Let's find a crystal among 8 crystals that contain barium whose volume per atom is 19.1 Å³, within 0.2 Å³. We run VASP 6.6.1 with PBE+U on one candidate at a time. To guide the choice we have the mean atomic mass for all candidates, as listed here.

| candidate | mean atomic mass (u) |
|---|---|
| Ba4Sc2Ni2O9 (Fmmm) | 53.0 |
| BaCo2Bi2O7 (C2) | 65.4 |
| BaVCrO4 (Pmmn) | 43.5 |
| BaYNiF7 (C2/c) | 41.8 |
| BaEu2Rh4Ge16 (I4/mmm) | 87.6 |
| Ba3ZnCrO6 (R-3c) | 56.9 |
| BaCa2V2O7 (Cmcm) | 35.9 |
| BaEuZr2O6 (P4/mmm) | 56.8 |

We can use a trend from earlier results: among crystals that contain barium, the mean atomic mass and the volume per atom mostly rise together. So when the volume per atom should be larger, we pick a candidate whose mean atomic mass is higher.

1. Starting with BaVCrO4, the volume per atom is 14.2 Å³.
2. This is below the target. The next crystal is BaCo2Bi2O7, whose mean atomic mass of 65.4 u is higher. It gives 18.0 Å³.
3. With the value below the target, BaEu2Rh4Ge16 is tried next for its higher mean atomic mass of 87.6 u. The result is 20.8 Å³.

After three runs, the picture is this. Based on our results and the rule behind the search, the wanted crystal should have a mean atomic mass between 65.4 u and 87.6 u. When we check the untried candidates, not one of them has a mean atomic mass in that interval. So we close the search without finding it. For reference, the closest value we saw was BaCo2Bi2O7's, 18.0 Å³.